**Finding the biaxial strain in the (110) plane at which WO3 (ReO3 type) reaches a target mean nearest-neighbour distance**

For WO3 (ReO3 type), we look for the biaxial strain in the (110) plane that brings the mean nearest-neighbour distance to 1.893 Å, within 0.001 Å. The runs are done with PBEsol in GPAW 26.7.0. Runs can only be done at -0.75, 0, +0.75 and +1.5 %. Nothing in between is available.

The search begins at +1.5 %, with a result of 1.910 Å. So far the result is too high. It is known that stretching a crystal usually moves its atoms apart. This points to 0 % as the next setting, and it gives 1.901 Å. A straight line through the two latest runs crosses the target at about -1.33 %. The run at -0.75 %, nearest to this, gives 1.893 Å. That is close enough to the target of 1.893 Å, so the search stops here after three runs.